Target: a volume per atom of 10.09 Å³ for AlCuO2 (R-3m), with a tolerance of 0.01 Å³. The setting to vary is the biaxial strain in the (0001) plane, and the calculations use PBEsol in VASP 6.6.1. The settings available for the runs are -0.5, 0, +0.5 and +1 %, and no others.

First setting: -0.5 %. Result: 9.84 Å³. Because stretching a crystal usually gives it more volume and the current value is too low, the next setting to try is 0 %. This yields 9.93 Å³. A straight line through the last two runs reaches the target at about +0.89 %. The nearest available setting is +1 %, which gives 10.09 Å³. This meets the target of 10.09 Å³ within the tolerance. The search is complete.